The density of Nb6W (Fmmm) should reach 9.888 g/cm³, within 0.008 g/cm³. The strain along [100] under uniaxial stress needed for this is found from MACE-MPA-0 calculations in MACE. Calculations are available only at the following settings: -2.4, -1.2, 0, +1.2 and +2.4 %.

The run at 0 % comes first and gives 9.811 g/cm³. The value so far is too low. Since stretching a crystal usually lowers its density, the next run uses -2.4 %, which gives 9.887 g/cm³. This is within the tolerance, which ends the search after two runs.